# Band gap of InAs (zinc blende) as a function of thickness of a film with (110) faces

Task: find the thickness of a film with (110) faces that brings the band gap of InAs (zinc blende) to 0.8 eV (tolerance 0.1 eV). Method: optB86b-vdW, program: VASP. The crystal structures had been relaxed with r2SCAN beforehand. Admissible settings: 4.3, 8.6, 12.9 and 17.2 Å. No intermediate values can be computed.

At 12.9 Å, the first run yields 0.5 eV. Too low. To find the direction, a second run follows at 17.2 Å, with the result 0.3 eV. The value moved away from the target. Turning to the other side, to 4.3 Å, gives 1.5 eV. The target is enclosed by the runs at 4.3 Å and 12.9 Å. At 8.6 Å, between them, the value is 0.8 eV. The result lies within the tolerance, and the search stops here, after four runs.